To find a crystal with an elastic constant C33 of 165 GPa, within 10 GPa, among 14 crystals of four elements, the candidates are calculated successively with SevenNet-0+D3(BJ) in SevenNet 0.13.0. The table below lists the volume per atom of each candidate, taken from earlier calculations.

```
candidate     structure  volume per atom (Å³)
Al2GaInSe6           R3                  21.9
Zr2TiVS8          P-3m1                  19.4
LaBiI2O2           P4mm                  25.2
HfSn3SeS7          P3m1                  22.4
Ga4Te2SeS          P3m1                  26.2
Sc2AsPO8          I-4m2                  11.2
MgZnCd2Se4         P3m1                  26.5
YScGaN3            P3m1                  11.7
ZrHfGe2O8         I-4m2                  11.9
LiSn2BiO6        P4/mmm                  13.2
BaTaNO2            P4mm                  14.1
LaZnSbO          P4/nmm                  20.8
CaZnCdTe3          P3m1                  35.0
Mg2Zn3Cd2Se7        R3m                  25.3
```

The choice is guided by a trend in earlier results for crystals of four elements: those with a larger volume per atom mostly show a lower elastic constant C33. The first calculation, for Zr2TiVS8, gives an elastic constant C33 of 51 GPa. The result lies below the target. A candidate with a smaller volume per atom is therefore selected, namely LiSn2BiO6, at 13.2 Å³, and its calculation yields 317 GPa. A straight line through the last two results places the target at a volume per atom of about 16.7 Å³. Of the remaining candidates, BaTaNO2 comes closest, with 14.1 Å³, and gives 169 GPa. This crystal thus satisfies the criterion, and the search ends here.